The aim is to identify which of 11 crystals of four elements has an elastic constant C11 of 314 GPa within 10 GPa. Candidates are calculated one after another with PET-OMat-S in UPET. The following table lists the volume per atom of every candidate, as known from earlier calculations.

```
candidate    structure  volume per atom (Å³)
Cd3HgTe2Se2       P3m1                33.185
BeGeAsP            R3m                18.938
Cs2Mg2BiSb        P4mm                38.749
LiFe3Co3Si4        R3m                11.561
CdNi4HgO8        I-4m2                11.669
HfV2WN4           P3m1                 9.889
LiFeC2O6           R32                10.085
Al3CoAgPt         P4mm                14.326
Y2ZnPdSn4       P4/mmm                23.027
Nb4MoCN4           R3m                11.035
ZnFeC2O6           R-3                 9.993
```

For crystals of four elements, it is known from earlier results that a larger volume per atom is mostly accompanied by a lower elastic constant C11. This trend is used to select the next candidate.

As the first candidate, Cd3HgTe2Se2 is calculated, and its elastic constant C11 comes out as 58 GPa. The last result falls short of the target. A candidate with a smaller volume per atom is therefore calculated: Al3CoAgPt (14.326 Å³), which yields 152 GPa. This result is below the target, so a crystal with a smaller volume per atom is taken next: HfV2WN4, whose volume per atom is 9.889 Å³. It gives 570 GPa. A linear estimate from the last two results places the target near a volume per atom of 12.606 Å³. The closest remaining candidate is CdNi4HgO8, at 11.669 Å³, which yields 184 GPa. Drawing a straight line through the last two points, the target should sit near a volume per atom of 11.070 Å³. Nb4MoCN4 is nearest among those left, with 11.035 Å³, and comes out at 307 GPa. This is within the tolerance around the target of 314 GPa, so this crystal is the one sought. The search is ended after five runs.